Goal: find the strain along [100] under uniaxial stress at which KCu4Se3 (P4/mmm) has a volume per atom of 19.602 Å³, within 0.010 Å³. We use r2SCAN calculations in VASP. The data set covers -1.2, 0, +1.2 and +2.4 % and no other settings.

We start at 0 %. This gives 19.419 Å³. The last value was too low. It is known that stretching a crystal usually gives it more volume. The next run therefore uses +2.4 %, and the result is 19.597 Å³. That is within the tolerance. In total the search took two runs.